This search looks among 9 crystals that contain tin for one with a transverse speed of sound of 2.1 km/s, within 0.1 km/s. Candidates are calculated one by one with MACE-MPA-0 in MACE 0.3.16. All candidates have a known mean atomic mass. The table gives these values.

```
candidate            mean atomic mass (u)
Nb3SnPb2O9 (P4/mmm)                  63.7
Sn2SO3 (R-3m)                        52.9
Ge7Sn2C3 (P3m1)                      65.2
Ni2Cu3AgSn2 (Amm2)                   81.7
Si2GeSnO8 (P-1)                      31.3
CdSnS2 (P4/mmm)                      73.8
SiGe2SnO8 (Cmmm)                     35.0
BaSrHfSnO6 (P4mm)                    61.8
ZnBeSn2As4 (I-42m)                   76.4
```

We choose candidates using a trend in earlier results for crystals that contain tin. In these, the transverse speed of sound is mostly lower when the mean atomic mass is higher.

We start with Sn2SO3, which gives 2.6 km/s.

Since the value is too high, we move to a higher mean atomic mass. The candidate is BaSrHfSnO6 (61.8 u), which gives 3.5 km/s.

BaSrHfSnO6 does not follow the rule of thumb. Its result lies further from the target, which shows that the mean atomic mass is not all that counts. The search continues. Since the value is too high, we move to a higher mean atomic mass. The candidate is Ni2Cu3AgSn2 (81.7 u), which gives 2.0 km/s.

The value fits the target within the tolerance. The search ends after three runs.